Calculations with LDA in SIESTA 5.4.2, one candidate at a time, are used to find which of 11 films with (100) faces has a maximum atomic spin moment of 1.864 μB, within 0.070 μB.

We start from known values. The mean nearest-neighbour distance of each candidate has been calculated before, and the table shows the results.

| candidate | crystal structure | film | mean nearest-neighbour distance (Å) |
|---|---|---|---|
| LiFeAs(100) | – | 8 Å, Li at the surface | 2.385 |
| FeNi(100) | Pmmn | 5.0 Å | 2.356 |
| NaLiFe2As2(100) | – | 8 Å, Na at the surface | 2.411 |
| Ni3AuPt(100) | – | 8 Å, Au at the surface | 2.462 |
| LiCdFe2As2(100) | – | 8 Å, Cd at the surface | 2.432 |
| Ni3Pt2(100) | – | 8 Å, Pt at the surface | 2.476 |
| CaMnO3(100) | Pnma | 5.3 Å | 1.870 |
| LiFe2AgAs2(100) | – | 8 Å, Ag at the surface | 2.411 |
| VO2(100) | rutile | 9.1 Å | 1.820 |
| Ni3PdPt(100) | – | 8 Å, Pd at the surface | 2.442 |
| HfFe2Ni2W(100) | – | 8 Å, Fe at the surface | 2.475 |

Since earlier results for films with (100) faces show the maximum atomic spin moment mostly falling as the mean nearest-neighbour distance rises, we choose candidates with this in mind.

A calculation for LiFeAs(100) comes first and yields 1.972 μB. Too high. We therefore choose NaLiFe2As2(100), whose mean nearest-neighbour distance is larger (2.411 Å), and find 1.819 μB. Since this crystal meets the target, the search is finished after two runs.